## Screening crystals that contain silicon by minimum direct gap

Among 10 crystals that contain silicon, the target is a minimum direct gap of 1.214 eV to within 0.200 eV. Calculations use HSE06@PBE in GPAW and treat one candidate at a time. The geometries come from a prior relaxation with PBE. The mean atomic mass of each candidate is already known and listed below.

| candidate | mean atomic mass (u) |
|---|---|
| Sr3SiSe (P3m1) | 74 |
| Si3CO8 (C2/m) | 19 |
| Hf2SiSnO8 (I-4m2) | 53 |
| MgZnSi2O6 (Pmc2_1) | 24 |
| SiGe5N8 (F-43m) | 36 |
| Si3C (R3) | 24 |
| Ge2SiN4 (Imma) | 33 |
| MgSi2GeO7 (C2) | 24 |
| SiGe (Pmma) | 50 |
| HfSiC2 (R3m) | 58 |

Earlier results for crystals that contain silicon show that those with a higher mean atomic mass mostly have a smaller minimum direct gap. This guides the choice of candidates.

First, Hf2SiSnO8 is calculated. Its minimum direct gap is 5.130 eV. Above target, so the search moves to Sr3SiSe, with a higher mean atomic mass (74 u), and obtains 1.264 eV. This is the crystal the search was looking for.